**Finding the share of C replaced by Ge that gives C (diamond) a chosen volume per atom**

The question is which share of C replaced by Ge gives C (diamond) a volume per atom of 17.83 Å³, with a tolerance of 0.90 Å³. Runs with PBE in CP2K settle it. The calculations cover only the settings 0, 25, 62.5, 75 and 100 %.

A first calculation at 62.5 % returns 14.97 Å³.
The result lies below the target. Since a single run does not show the direction, we try 25 % next and obtain 8.77 Å³.
The last two runs, joined by a straight line, point to roughly 80 %. We choose 75 %, the nearest available setting, and find 17.72 Å³.
The value falls within the tolerance, which concludes the search.